# Finding the thickness of a film with (101) faces that gives BaSrCl4 (P4/mmm) the wanted ionisation energy

The task is to find the thickness of a film with (101) faces at which the ionisation energy of BaSrCl4 (P4/mmm) reaches 7.066 eV, within 0.005 eV. We answer this with PBEsol calculations in GPAW 26.7.0. You can pick from 4.1, 8.2, 12.3 and 16.3 Å, and no other settings are possible for the runs.

Our starting point is 16.3 Å, with a result of 7.120 eV.

The first run, at the outermost setting, gave a value that is too high. With that, the search can only move in one direction. Next comes 8.2 Å, with a result of 7.067 eV.

This value is close enough to the target, and we stop after two runs.